There are 15 crystals that contain tin to choose from, and the target is a Young's modulus of 104.9 GPa, within 5.0 GPa. Each candidate gets its own PET-OMat-S calculation in UPET 0.3.1.

Earlier calculations already give the volume per atom of each candidate, as the table shows.

| candidate | volume per atom (Å³) |
|---|---|
| In2NiSnO6 (P-6m2) | 13.048 |
| Si3GeSn2 (Cm) | 25.724 |
| Pd4Ge2SnPb (Pm) | 18.744 |
| Zn2GeSnAs4 (Aem2) | 25.053 |
| Co7Sn4 (P-6m2) | 14.712 |
| GeSnPb3 (Cm) | 37.860 |
| Fe4Si3Sn (R3) | 12.394 |
| Cr3Sn (P6_3/mmc) | 14.165 |
| HfNi4Sn (F-43m) | 13.660 |
| Hf4ZnSn (C2/m) | 20.953 |
| Ni3Sn2Bi2 (C2/m) | 19.727 |
| Si2Ge3Sn3 (P3m1) | 27.296 |
| HfSn5N8 (I-4) | 15.587 |
| PtSn2 (fluorite) | 23.387 |
| Ni8Cu2Ag2Sn3Sb (I4/mmm) | 14.025 |

Previous results offer a hint for crystals that contain tin: where the volume per atom is larger, the Young's modulus is mostly lower.

Starting with Ni3Sn2Bi2, the calculation gives 83.0 GPa. Since the value is below the target, HfSn5N8 follows, its volume per atom of 15.587 Å³ being smaller. It returns 104.2 GPa. This is the crystal the search was looking for, found after two runs.